### Matching a wanted minimum direct gap within crystals that contain aluminium

The task is to find, among 14 crystals that contain aluminium, a crystal with a minimum direct gap of 0.739 eV to within 0.100 eV. Each candidate is calculated in turn with r2SCAN in VASP 6.6.1.

The candidates and their known mean atomic mass are listed below.

| candidate | mean atomic mass (u) |
|---|---|
| GaAlN2 (P4/mmm) | 31 |
| Al2In2Sb3As (Pmm2) | 90 |
| AlGa4Sb5 (R3m) | 91 |
| Al3InN4 (P3m1) | 31 |
| Al2Ga2GeO8 (C2/m) | 30 |
| AlGa3O6 (R-3) | 33 |
| Al3SbAs2 (Imm2) | 59 |
| TaAlAgIr (F-43m) | 127 |
| Al2GaIn2P5 (R3m) | 51 |
| AlIn3N4 (Cmmm) | 53 |
| YAl2GaN4 (P3m1) | 34 |
| AlGaIn2As4 (Cm) | 78 |
| AlGaIn4Sb6 (Cm) | 107 |
| ZnAlGaO4 (Imma) | 32 |

For crystals that contain aluminium, earlier results indicate that the minimum direct gap is mostly smaller where the mean atomic mass is higher, and the search made use of this.

1. We begin with Al2Ga2GeO8, which gives 3.812 eV.
2. To bring the result down, we choose a crystal with a higher mean atomic mass, AlGaIn4Sb6 at 107 u, which gives 0.227 eV.
3. From the last two results, a linear estimate suggests a mean atomic mass of about 96 u. Among the remaining crystals, AlGa4Sb5 (91 u) lies nearest and gives 0.509 eV.
4. Following a linear estimate of about 78 u for the mean atomic mass, we choose AlGaIn2As4, the closest remaining candidate at 78 u, and obtain 0.694 eV.

That places it within the tolerance, and the search concludes after four runs.